### Which of the crystals of space group I-42m meets a target longitudinal speed of sound

We look for the crystal among 9 crystals of space group I-42m whose longitudinal speed of sound is 3.66 km/s, within 0.05 km/s, and calculate the longitudinal speed of sound of one candidate at a time with PET-OMat-S+D3(BJ) in UPET.

Earlier calculations give the volume per atom of each candidate, as the table below lists.

| candidate | volume per atom (Å³) |
|---|---|
| Al2CuAgTe4 | 28.4 |
| Ga2CdGeAs4 | 24.1 |
| Ga2CdSiAs4 | 23.4 |
| AlAgHg2Te4 | 32.5 |
| Ga2CdPbAs4 | 26.2 |
| Ga2CdSnAs4 | 25.6 |
| Cd4TeSeS2 | 28.3 |
| TlAgHg2Te4 | 35.0 |
| Li2CdSnS4 | 22.0 |

Among crystals of space group I-42m, a larger volume per atom mostly goes with a lower longitudinal speed of sound, as earlier results show. The search uses this to pick candidates. For the first candidate, Li2CdSnS4, the calculation gives 4.28 km/s. Too high, so we pick a crystal with a larger volume per atom. The choice is Ga2CdPbAs4, at 26.2 Å³, which gives 3.81 km/s. The last two results, joined by a straight line, reach the target at a volume per atom of about 27.5 Å³. Next comes Cd4TeSeS2, the closest left at 28.3 Å³, which gives 3.63 km/s. The search therefore ends with this crystal, after three runs.